**A search by formation energy among crystals that contain calcium**

The task: among 11 crystals that contain calcium, find a crystal with a formation energy of -2.8731 eV/atom, within 0.0900 eV/atom. The unnamed code with HSE06 calculates one candidate after another.

Earlier calculations give the mean nearest-neighbour distance of each candidate, as the following table lists.

```
candidate	structure	mean nearest-neighbour distance (Å)
Ca2PN3	Cmce	1.902
SrCaTiPtO6	I-4	2.054
CaSnF6	Fm-3m	2.003
CaMoO4	I4_1/a	1.879
CaMnF6	Fm-3m	1.855
Ca3NbVO8	Cm	1.881
CaCu2Se2	P-3m1	2.593
CaCu2Te2	P-3m1	2.764
SrCa5Li3Pt3	Cm	2.781
SrCa3Nb2O9	P-3m1	2.076
CaCu2S2	P-3m1	2.484
```

Among crystals that contain calcium, a larger mean nearest-neighbour distance mostly goes with a higher formation energy, as earlier results show. The search uses this to choose its candidates.

We begin with CaSnF6 and obtain -3.2096 eV/atom. A larger mean nearest-neighbour distance should raise the value, so we try SrCa3Nb2O9 (2.076 Å) and find -2.8679 eV/atom. This value meets the target of -2.8731 eV/atom, so the search has found its crystal.